Which of 11 crystals that contain chlorine has a minimum direct gap of 5.7 eV, within 0.2 eV? The minimum direct gap is computed one candidate at a time with LAK in VASP. Here are the candidates with their formation energy, taken from earlier calculations:

| candidate | structure | formation energy (eV/atom) |
|---|---|---|
| Li2HClO | Pnma | -1.87 |
| Cs2Cd2Br3Cl3 | R-3m | -1.78 |
| Cs2AgSbCl6 | Fm-3m | -1.62 |
| NaAgCl2 | R-3m | -1.51 |
| LiCl | rock salt | -2.15 |
| KCaCl3 | cubic perovskite | -2.57 |
| Ca2NCl | P-3m1 | -1.72 |
| NaLiCl2 | R-3m | -2.14 |
| Li5PS4Cl2 | Amm2 | -1.47 |
| KHgCl3 | cubic perovskite | -1.31 |
| KPbCl3 | cubic perovskite | -1.73 |

The choice uses a trend from earlier results for crystals that contain chlorine: where the formation energy is higher, the minimum direct gap is mostly smaller. Cs2AgSbCl6 goes first and gives a minimum direct gap of 2.9 eV. Fell short. Next, NaLiCl2, whose formation energy is lower at -2.14 eV/atom, gives 6.7 eV. A linear estimate from the last two points gives a formation energy of about -2.00 eV/atom. Li2HClO (-1.87 eV/atom) is nearest and gives 5.6 eV. Li2HClO does it, with 5.6 eV against the target of 5.7 eV. Total: three runs.